Finding the biaxial strain in the (001) plane that gives SiGe2 (I4_1/amd) a target volume per atom

The aim is to find the biaxial strain in the (001) plane at which SiGe2 (I4_1/amd) has a volume per atom of 23.1 Å³ to within 0.1 Å³, using LAK in VASP. We can carry out calculations at 0, +1, +2 and +3 %, and at no other settings.

A first calculation at 0 % yields 22.8 Å³. Because stretching a crystal usually gives it more volume, a result that is too low calls for a move towards +2 %. That run gives 23.4 Å³. A straight line through the last two runs reaches the target at about +1.0 %. The nearest available setting is +1 %, which gives 23.1 Å³. This is close enough to 23.1 Å³, and the search ends after three runs.